Which of 13 films that contain oxygen has an ionisation energy of 8.033 eV, to within 0.200 eV? We calculate the ionisation energy for one candidate at a time, using r2SCAN in the unnamed code. From earlier calculations we have the mean nearest-neighbour distance for each candidate. These values are shown below.

| candidate | crystal structure | film | mean nearest-neighbour distance (Å) |
|---|---|---|---|
| Sr2GaSbO6(100) | I4/m | 11.0 Å | 2.032 |
| BeO(101) | P4_2/mnm | 9.3 Å | 1.561 |
| MgSb2O6(100) | P4_2/mnm | 4.7 Å | 1.926 |
| ZnAlInO4(11-20) | R3m | 6.6 Å | 1.896 |
| GeO2(101) | rutile | 4.8 Å | 1.733 |
| SiO2(100) | rutile | 6.4 Å | 1.719 |
| LaBiTeO2(100) | I4mm | 8.1 Å | 2.382 |
| NbGaO4(001) | P2/c | 7.4 Å | 1.888 |
| MgSc2GeO6(010) | P2_1/c | 10.6 Å | 1.917 |
| Na2Be2O3(001) | P2_1/c | 7.4 Å | 1.770 |
| TiSiO4(100) | Cmmm | 12.6 Å | 1.775 |
| MgZnO2(010) | Pmc2_1 | 16.8 Å | 1.940 |
| BaSrCu2O3(100) | – | 13 Å, Sr at the surface | 1.967 |

Earlier results for films that contain oxygen show that mean nearest-neighbour distance and ionisation energy mostly move in opposite directions, so that a larger mean nearest-neighbour distance tends to go with a smaller value of ionisation energy. We use this to guide the choice among the candidates.

Beginning with LaBiTeO2(100), we find 4.030 eV. This is too low, so we turn to a crystal with a smaller mean nearest-neighbour distance: MgSc2GeO6(010), whose mean nearest-neighbour distance is 1.917 Å. It gives 6.654 eV. Joining the last two results by a straight line, we expect the target near a mean nearest-neighbour distance of 1.673 Å. The closest remaining candidate is SiO2(100), at 1.719 Å, which yields 9.124 eV. A straight line through the last two results puts the target at a mean nearest-neighbour distance of about 1.806 Å. Of the candidates left, TiSiO4(100) comes nearest with 1.775 Å, and it gives 7.898 eV. We have therefore found the crystal we were looking for, after four runs in total.